At which strain along [001] under uniaxial stress does the volume per atom of Ta4VCN4 (Cm) reach 10.57 Å³, within 0.02 Å³? We answer this with PBE calculations in Quantum ESPRESSO 7.5. We pick the answer from -3, -1.5, 0, +1.5 and +3 %, because those are the only settings we can run.

We start at 0 % and get 10.64 Å³. So far the result is too high. We know that stretching a crystal usually gives it more volume, so the next run uses -1.5 % and gives 10.56 Å³.

This meets the target of 10.57 Å³ within the tolerance, which ends the search after two runs. Between the runs, an interpolation puts exactly 10.57 Å³ at about -1.31 %.